Target: a transverse speed of sound of 2.04 km/s, within 0.09 km/s, among 9 crystals of three elements. Each candidate is calculated separately with PET-MAD-S 1.6 in UPET. Here is the known mean atomic mass for every candidate:

```
candidate	structure	mean atomic mass (u)
BaSr3Si8	R32	52.07
ZnPdP4	Pc	49.28
Sn4Se7S	P1	88.31
HfVB2	Pmc2_1	62.76
Ga4As3F3	C2	56.07
KGaF4	I-4m2	30.80
Mg3Al2S6	Pnnm	29.02
TiSiC2	P6_3mc	24.99
Zn5Cd2Se7	R3m	78.89
```

Guide for the choice: in earlier results for crystals of three elements, those with a higher mean atomic mass mostly have a lower transverse speed of sound.

The first run is for Sn4Se7S: 1.53 km/s.

Too low. Going to a lower mean atomic mass, I picked Zn5Cd2Se7 (78.89 u), which gives 2.10 km/s.

This result fits, so this crystal is the answer and the search ends.